# A target bulk modulus among crystals that contain gallium

Which of 10 crystals that contain gallium has a bulk modulus of 31.3 GPa, within 6.0 GPa, is determined by calculating the bulk modulus for one candidate at a time with PBE in VASP 6.6.1. The formation energy of each candidate is known from earlier calculations and is listed below.

| candidate | structure | formation energy (eV/atom) |
|---|---|---|
| Al2GaAsN2 | P2_1 | -0.682 |
| TiGa3N4 | Pm-3m | -0.302 |
| AlGa2In3N6 | P31m | -0.254 |
| Ga3As2P | P3m1 | -0.349 |
| LaYGa2O6 | P4/mmm | -2.522 |
| AlGaH6 | Imma | 0.128 |
| GaBP2 | R3m | -0.149 |
| Al4GaN5 | C2/m | -0.970 |
| Li3AlGa2O6 | P31m | -2.071 |
| AlGa | Aem2 | 0.062 |

Among crystals that contain gallium, a higher formation energy has mostly gone with a lower bulk modulus in earlier results. The choice of candidate is guided by this.

For LaYGa2O6, the first candidate, a bulk modulus of 178.7 GPa is obtained.

As the last value lies above the target, Al2GaAsN2, with a higher formation energy of -0.682 eV/atom, follows. It yields 129.2 GPa.

With the result too high, AlGaH6 is calculated next, as its formation energy of 0.128 eV/atom is higher. The value obtained is 32.5 GPa.

The crystal sought is thereby found, and no further candidates are examined.